Goal: find, among 11 crystals of space group R3m that contain selenium, a crystal whose band gap is 1.739 eV within 0.100 eV. Calculations use r2SCAN0 in VASP, one candidate at a time. Structures were relaxed beforehand with PBEsol. Known mean atomic mass for all candidates:

```
candidate   mean atomic mass (u)
CdHg4Se5                     131
Zn5SeS4                       53
TaCu3Te3Se                   104
VTl3SeS3                     105
MgHgTeSe                     108
Hg5SeS4                      121
Mg5SeS4                       33
SnPb4Te4Se                   154
VTl3Se3S                     117
MgPbTeSe                     110
CdHgTeSe                     130
```

Within crystals of space group R3m that contain selenium, earlier results mostly pair a higher mean atomic mass with a smaller band gap. The selection follows this.

A first calculation on Hg5SeS4 returns 0.820 eV. Below target, so the next pick is TaCu3Te3Se, whose mean atomic mass, 104 u, is lower. Result: 2.508 eV. The linear estimate from the last two results is a mean atomic mass of about 112 u. Of the crystals left, MgPbTeSe, at 110 u, is nearest, and it gives 1.733 eV. Close enough to 1.739 eV. This crystal is the one, found after three runs.